Among 9 crystals of four elements, one with a density of 11.2 g/cm³ within 0.3 g/cm³ is sought. Candidates are calculated one after another using PBEsol in Quantum ESPRESSO. The following table gives the known mean atomic mass of every candidate.

| candidate | structure | mean atomic mass (u) |
|---|---|---|
| Ba2YTaO6 | P4/mmm | 64 |
| ZrTaNbSi6 | P2 | 59 |
| BaSn2PbO6 | P4/mmm | 68 |
| MgCrPCl | Pmm2 | 36 |
| YScNb2O8 | P2 | 37 |
| AlInAsP | R3m | 62 |
| Co4NiCu2Ir | P2/m | 77 |
| Co2Ni2GePb | P3m1 | 86 |
| MnNiRhPb | F-43m | 106 |

For crystals of four elements, previous results show a higher density in most cases where the mean atomic mass is higher. This relation directs the search.

1. The search begins with Ba2YTaO6, whose density comes out as 7.1 g/cm³.
2. As the result falls short of the target, the next candidate has a higher mean atomic mass. This is MnNiRhPb, at 106 u, which gives 11.8 g/cm³.
3. This is too high, so a crystal with a lower mean atomic mass is taken next: Co2Ni2GePb, whose mean atomic mass is 86 u. It gives 11.0 g/cm³.

With its result inside the tolerance, this crystal is the one sought, and no further candidates are examined.